Among 10 crystals that contain oxygen, which reaches a Debye temperature of 417 K to within 10 K? SevenNet calculations with SevenNet-0, one candidate at a time, will tell. The table gives the known mean atomic mass of every candidate.

```
candidate	mean atomic mass (u)
ZrFeO3 (R3c)	39.0
Zn2CuGeO4 (R3m)	41.4
Y2AlInO6 (R3)	41.6
SiGe3N4O2 (P1)	33.4
TaPb2BiO6 (R-3)	90.0
BaSr2Ti3O9 (P-3m1)	40.0
BaSrHfTiO6 (Amm2)	54.7
CaTa2SnO7 (Imma)	57.5
Ba3Y2O5F2 (I4/mmm)	59.0
Ba3Mg2HgB3O9F3 (R3)	42.6
```

Guide for the choice: in earlier results for crystals that contain oxygen, the Debye temperature was mostly lower where the mean atomic mass was higher.

1. First run: Ba3Mg2HgB3O9F3, giving 272 K.
2. The value falls short of the target, so the next candidate has a lower mean atomic mass. SiGe3N4O2, at 33.4 u, gives 529 K.
3. From the last two results, a linear estimate puts the target near a mean atomic mass of 37.4 u. The next candidate is therefore ZrFeO3, with 39.0 u. It gives 422 K.

This crystal is the one sought, and the search ends here.